For RuSi (P2_13), the biaxial strain in the (001) plane is adjusted until the calculated volume per atom lies within 0.020 Å³ of 13.294 Å³. All runs use PBEsol in VASP. Runs can be performed at 0, +1, +2 and +3 %, and at no other setting.

The search begins at +1 %, where the value obtained is 13.018 Å³. It is known that stretching a crystal usually gives it more volume. With the present value too low, the next run uses +2 % and gives 13.153 Å³.

Assuming a straight line through the last two results, the target lies near +3.0 %. The run is made at the closest available setting, +3 %, and gives 13.289 Å³. With this result the target of 13.294 Å³ is reached within the tolerance, and the search stops.

All runs described above are listed below in the order in which they were made.

```json
[
  {"strain (%)": 1, "volume per atom (Å³)": 13.018},
  {"strain (%)": 2, "volume per atom (Å³)": 13.153},
  {"strain (%)": 3, "volume per atom (Å³)": 13.289}
]
```